## Search over biaxial strain in the (010) plane for a chosen density of Sc2NbVAl4Sb4 (C222)

The question was at which biaxial strain in the (010) plane the density of Sc2NbVAl4Sb4 (C222) would be 5.95 g/cm³, with a tolerance of 0.01 g/cm³. It was answered by runs with MACE-MPA-0 in MACE 0.3.16. The available settings were limited to -1.6, -0.8, 0, +0.8 and +1.6 %, and no runs were made at other values.

The first run, at 0 %, gave 5.82 g/cm³. It was known that stretching a crystal usually lowers its density. As the value was too low, -1.6 % was chosen next, and it gave 5.95 g/cm³. This met the tolerance, and the search stopped after two runs.